Biaxial strain in the (001) plane as a control on the maximum zone-centre phonon frequency without LO shift of AlRu (CsCl type)

Using PBE in CP2K 2026.2, we look for the biaxial strain in the (001) plane that brings the maximum zone-centre phonon frequency without LO shift of AlRu (CsCl type) to 319.7 cm⁻¹, allowing a tolerance of 3.0 cm⁻¹. No settings other than -3, -1.5, 0, +1.5 and +3 % were considered in the runs.

We begin at -3 %, where the calculation yields 338.0 cm⁻¹. A value that is too high at the very end of the range leaves only one direction open. The search accordingly moves to 0 %, where the result is 310.8 cm⁻¹. Fitting a straight line to the last two results gives an estimate of about -1.0 %. The nearest available choice is -1.5 %, where the calculation returns 324.8 cm⁻¹. The search ends without a suitable setting. The target, 319.7 cm⁻¹, falls between the results for -1.5 % and 0 %, two adjacent settings, and neither lies within the tolerance. The nearer result is that of -1.5 %, at 324.8 cm⁻¹. Interpolating linearly between them suggests the target would be reached near -1.0 %.

All runs mentioned in this section appear in the table below, listed chronologically.

```
strain (%)  max. phonon at Γ, no LO shift (cm⁻¹)
-3                                         338.0
0                                          310.8
-1.5                                       324.8
```